### A screen of crystals that contain indium for a chosen mean nearest-neighbour distance

Using PET-OMAD-S in UPET 0.3.1, we calculate the mean nearest-neighbour distance of 11 crystals that contain indium one by one until a value of 2.206 Å, within 0.040 Å, is found.

The following table gives the mean atomic mass, which is known for all candidates.

```
candidate,structure,mean atomic mass (u)
Li2In4Bi2Se3S,C2,97
Al2GaInN4,I-4,37
AlIn3SbN3,Pmm2,67
GaIn2SbN2,P3m1,75
GaIn4BP6,Cm,60
In3SbTe5Se,Cm,118
In2PbP2,Cmcm,100
AlGaIn4As6,Cm,84
MgInTe2I,P2/m,104
InAsO4,I4_1/a,42
InTe,Immm,121
```

For crystals that contain indium, earlier results indicate that the mean nearest-neighbour distance is mostly larger when the mean atomic mass is higher. The search makes use of this.

1. For Li2In4Bi2Se3S, the first candidate, the mean nearest-neighbour distance comes out as 2.579 Å.
2. With the result above the target, we continue with AlIn3SbN3, whose mean atomic mass is lower at 67 u. It gives 2.136 Å.
3. A straight line through the last two results puts the target at a mean atomic mass of about 72 u. Of the crystals left, GaIn2SbN2 comes nearest, with 75 u, and gives 2.191 Å.

No further crystals need to be examined, since this one meets the target within the tolerance.